This search targets a density of 19.519 g/cm³, within 0.006 g/cm³, for W (bcc). The variable is the strain along [110] under uniaxial stress, and PBEsol calculations in GPAW 26.7.0 supply each value. We restrict the runs to -1.5, -1, -0.5 and 0 %, and no intermediate settings are computed.

The first run, at 0 %, gives 19.436 g/cm³. The search now has a value that is too low. Because stretching a crystal usually lowers its density, it turns to -0.5 %, and this run produces 19.478 g/cm³. Drawing a straight line through the two latest results puts the target near -0.99 %. At -1 %, the closest setting on offer, the result is 19.520 g/cm³. The value now falls within the tolerance, which ends the search after three runs.